Finding a crystal with a target minimum direct gap among crystals of three elements

This search asks which of 12 crystals of three elements reaches a minimum direct gap of 4.3 eV, with a tolerance of 0.1 eV. The calculations use HSE06@PBE in GPAW 26.7.0 and treat the candidates one by one. For these calculations we started from crystal structures that had been relaxed with PBEsol. For each candidate the mean atomic mass is known in advance, as the following table shows.

| candidate | structure | mean atomic mass (u) |
|---|---|---|
| ZrHf3S8 | I-42m | 73.60 |
| MgZn2O3 | Immm | 33.84 |
| KAlF4 | Cmmm | 23.68 |
| AlBiO4 | I-4 | 49.99 |
| SrZrO3 | Imma | 45.37 |
| HfWO5 | I4mm | 63.19 |
| Cs3As5O9 | P31m | 53.96 |
| Ag5Br2Cl3 | Immm | 80.55 |
| Ge5SnN8 | I-4 | 42.42 |
| K5NaSe3 | P-62m | 50.60 |
| KIO4 | I4_1/a | 38.33 |
| Sr3TeO2 | P-3m1 | 70.41 |

A helpful pattern comes from earlier results for crystals of three elements: when the mean atomic mass is higher, the minimum direct gap is mostly smaller. We use this to decide where to look.

To get started, we calculate Ag5Br2Cl3 and obtain 2.2 eV.

Since the result is too low, the next candidate should have a lower mean atomic mass. HfWO5, at 63.19 u, gives 3.3 eV.

Estimate by straight line: mean atomic mass ≈ 47.41 u. Next SrZrO3 (45.37 u): 5.7 eV.

From a linear estimate based on the last two results, the target lies at a mean atomic mass of about 55.77 u. Among those left, Cs3As5O9 is nearest (53.96 u) and gives 4.3 eV.

This crystal therefore meets the target of 4.3 eV within the tolerance, and the search stops after four runs.